Strain along [001] under uniaxial stress needed for a chosen mean nearest-neighbour distance in Bi2SeO2 (I4/mmm)

Question: at which strain along [001] under uniaxial stress does the mean nearest-neighbour distance of Bi2SeO2 (I4/mmm) reach 2.5003 Å, within 0.0010 Å? We answer this with PET-OMAD-S calculations in UPET. Runs can be done at -4.5, -3, -1.5 and 0 % and nowhere else. Any answer has to come from one of these settings.

The first run, at −3 %, gives 2.4931 Å. The last result is too low. The relevant physics is that stretching a crystal usually moves its atoms apart. −1.5 % lies on the side this suggests. Its result is 2.4960 Å.

From a linear estimate, the target lies at about +0.7 %. We pick 0 %, the nearest available setting, and get 2.5029 Å. No setting reaches the target of 2.5003 Å. The results for −1.5 % and 0 % lie on either side of it. Neither is within the tolerance. The closest is 0 %, with 2.5029 Å. A straight line between the two results reaches the target at about −0.6 %.